It is to be found which of 16 crystals that contain oxygen reaches an effective electron mass of 0.923 mₑ to within 0.030 mₑ. For this, PBE calculations in Quantum ESPRESSO are run on one candidate at a time. The minimum direct gap of each candidate, as known from earlier calculations, is listed in the following table.

```
candidate           minimum direct gap (eV)
MgZnGe2O6 (R3)                        1.914
SnSiO4 (Pmn2_1)                       1.754
LaAlO3 (R-3c)                         4.095
Cd4SiSnO8 (F-43m)                     0.473
ScNbSn2O6 (Amm2)                      2.483
K3IO (Pm-3m)                          1.038
Y2SiGeO7 (Cm)                         4.440
Si3SnO8 (P-4)                         3.864
TiGeO4 (Pmmm)                         1.337
ScTa2AlO8 (Imm2)                      2.830
LiAsO2 (R-3m)                         1.610
Ba2SrZr3O9 (P-3m1)                    3.424
CsO (Immm)                            1.772
ScAlIn2O6 (Cm)                        2.174
AlInO3 (R32)                          2.644
Sr2TiSnO6 (I4/m)                      2.836
```

Among crystals that contain oxygen, a larger minimum direct gap has mostly been found together with a larger effective electron mass in earlier results. The choice of the next candidate is guided by this.

A first calculation was made for Cd4SiSnO8, giving 0.187 mₑ. To bring the result up, a candidate with a larger minimum direct gap is needed. The next calculation is for LaAlO3, with a minimum direct gap of 4.095 eV, and gives 0.907 mₑ. The target of 0.923 mₑ is met by this crystal, so the search is ended here.